I searched 12 crystals that contain indium for an effective hole mass of 1.36 mₑ, allowing 0.06 mₑ either way, calculating one candidate at a time with PBEsol in FLEUR.

Here are the candidates with their band gap, as found in earlier calculations:

| candidate | structure | band gap (eV) |
|---|---|---|
| Al2InSbAs2 | I-4m2 | 0.6 |
| ScZnInO4 | R3m | 1.8 |
| YAl2InN4 | P-42m | 1.3 |
| ScInO3 | R32 | 2.9 |
| ScInN2 | P-4m2 | 1.3 |
| GaInO3 | P6_3/mmc | 1.5 |
| Ga2InN3 | I-4m2 | 0.7 |
| AlInAsP | Pmm2 | 1.0 |
| AlInO3 | R-3c | 2.1 |
| LiInSe2 | P-4m2 | 1.2 |
| YInN2 | P-4m2 | 0.5 |
| GaInP2 | P-4m2 | 0.9 |

In my earlier results for crystals that contain indium, those with a larger band gap mostly also have a larger effective hole mass. I used this to guide the choice, but only within crystals that contain indium.

I calculated Ga2InN3 first. The result was 0.21 mₑ. Since the result was too low, the next candidate needed a larger band gap. I chose ScZnInO4, with 1.8 eV, and got 1.88 mₑ. A straight line through the last two results puts the target at a band gap of about 1.5 eV. Of the candidates left, GaInO3 comes nearest with 1.5 eV, and it gave 1.59 mₑ. The result was above the target, so the next run was YAl2InN4, with its smaller band gap of 1.3 eV. It gave 1.34 mₑ. This crystal is the one I was looking for, so the search ends here.